## Target minimum direct gap across crystals of three elements

Which of 12 crystals of three elements has a minimum direct gap of 0.95 eV, within 0.10 eV? The minimum direct gap is calculated with PBE+D3 in CP2K, one candidate at a time.

For each candidate, the formation energy from earlier calculations is as follows:

| candidate | structure | formation energy (eV/atom) |
|---|---|---|
| Si3Bi2O9 | P6_3/m | -2.16 |
| GaIn2P3 | P3m1 | -0.32 |
| CdHgBr4 | P-4m2 | -0.85 |
| Al4SbAs3 | Amm2 | -0.39 |
| Cs2IBr | P4/mmm | -1.98 |
| SrSbSe3 | R-3 | -0.79 |
| ZnSnBr6 | R3 | -0.93 |
| MgAl2N2 | R-3m | -1.00 |
| GaInO2 | R3m | -1.21 |
| GaAlN2 | P3m1 | -1.00 |
| MgSbSe3 | R-3 | -0.46 |
| MgZnCl4 | Cmmm | -1.50 |

Among crystals of three elements, earlier results link a higher formation energy to a smaller minimum direct gap in most cases. The search uses this. Candidate one is CdHgBr4, at 1.74 eV. Since the result lies above the target, MgSbSe3 comes next, with a higher formation energy of -0.46 eV/atom. Its value is 1.02 eV. This crystal is the one sought, and the search ends.